Using PBE in Elk, I searched for the biaxial strain in the (001) plane that gives AlAs (zinc blende) a band gap of 1.12 eV, within 0.02 eV. My calculations cover -4.5, -3, -1.5 and 0 % and nothing else.

My first run is at 0 % and yields 1.51 eV. At the extreme setting used first, the computed value is too high. The remaining settings lie on a single side, and −1.5 % is taken next. It gives 1.39 eV. Drawing a straight line through the last two results, I expect the target at about −4.9 %. At −4.5 %, the nearest setting, I get 1.12 eV. This result is within the tolerance, which ends the search after three runs.